# Finding a target band gap among crystals that contain indium

This section records a search among 11 crystals that contain indium for one with a band gap of 1.4 eV, within 0.1 eV. Each candidate was calculated in turn with HSE06 in VASP. For the structures I relied on a prior relaxation with PBEsol. The table below gives the known mean atomic mass of every candidate.

```
candidate	mean atomic mass (u)
AlGa2InS6 (R3)	47.4
Nd3InN (Pm-3m)	112.3
In2Te3 (I4_1md)	122.5
GaInS3 (R3c)	56.1
In2AsN (P-4m2)	79.6
Sc2Al2GaInN6 (C2)	34.4
Sc3InO6 (R3)	34.6
Al2In3Sb5 (Cm)	100.7
ScInPN (R3m)	51.2
Al3Ga4InSb4As4 (Pm)	78.8
ScAlGaInN4 (P2/m)	39.1
```

I relied on a trend seen in earlier results for crystals that contain indium: where the mean atomic mass is higher, the band gap mostly falls.

For the first candidate, Al3Ga4InSb4As4, the band gap is 0.8 eV. That is too low, so I turned next to a crystal with a lower mean atomic mass: GaInS3, whose mean atomic mass is 56.1 u. It gives 1.4 eV. So this is the crystal that the search was meant to find, reached after two runs.